Finding the biaxial strain in the (111) plane that gives Al3In (Cu3Au type) a set volume per atom

For Al3In (Cu3Au type), the biaxial strain in the (111) plane that gives a volume per atom of 19.14 Å³, within 0.03 Å³, is sought with PBE calculations in VASP. Runs can be made at -1.5, -0.75, 0, +0.75 and +1.5 % and at no other settings.

A first calculation at +1.5 % yields 19.42 Å³. So far the result is too high, and stretching a crystal usually gives it more volume. The search therefore moves to +0.75 %: 19.31 Å³. On a straight line through the last two points, the target lies at about −0.41 %. A run at the nearest setting, −0.75 %, gives 19.08 Å³. One side of the target is at −0.75 %, the other at +0.75 %. The run at 0 %, between them, gives 19.22 Å³. The search ends without a match. The target of 19.14 Å³ falls between the results for −0.75 % and 0 %, both outside tolerance. −0.75 % comes closest with 19.08 Å³, and linear interpolation puts the target at about −0.43 %.